Our question is which of 12 crystals that contain magnesium has a minimum direct gap equal to 3.7 eV, within a tolerance of 0.2 eV. We answer it by calculating one candidate at a time, with r2SCAN+rVV10 in VASP.

We already know the mean atomic mass of all candidates. It is listed below.

```json
[
  {"candidate": "LiMgBO3 (C2/c)", "mean atomic mass (u)": 15},
  {"candidate": "Mg3GeO4 (Cm)", "mean atomic mass (u)": 26},
  {"candidate": "MgPbSeS (Pm)", "mean atomic mass (u)": 86},
  {"candidate": "LuMgNO (P4/mmm)", "mean atomic mass (u)": 57},
  {"candidate": "LaMgNO (P4/mmm)", "mean atomic mass (u)": 48},
  {"candidate": "MgZrN2 (R-3m)", "mean atomic mass (u)": 36},
  {"candidate": "MgSnS2 (P4/nmm)", "mean atomic mass (u)": 52},
  {"candidate": "MgPbTeSe (P3m1)", "mean atomic mass (u)": 110},
  {"candidate": "MgI2 (CdI2 type)", "mean atomic mass (u)": 93},
  {"candidate": "MgS (Cmcm)", "mean atomic mass (u)": 28},
  {"candidate": "MgCdHgS3 (P3m1)", "mean atomic mass (u)": 72},
  {"candidate": "KMgF3 (cubic perovskite)", "mean atomic mass (u)": 24}
]
```

Among crystals that contain magnesium, a higher mean atomic mass has mostly gone together with a smaller minimum direct gap in earlier results. This helps us decide which candidate to try next.

A first calculation is made for KMgF3. The result is 8.7 eV.

The result lies above the target. We therefore turn to MgPbSeS, which has a higher mean atomic mass of 86 u, and obtain 0.6 eV.

The last two results define a straight line, which reaches the target at a mean atomic mass of approximately 62 u. The remaining candidate nearest to this is LuMgNO, with 57 u, and it gives 1.3 eV.

Because this is too low, the next run is for MgS, a crystal with a lower mean atomic mass (28 u). It yields 3.8 eV.

This completes the search: MgS reaches 3.8 eV, which meets the target. It took four runs in all.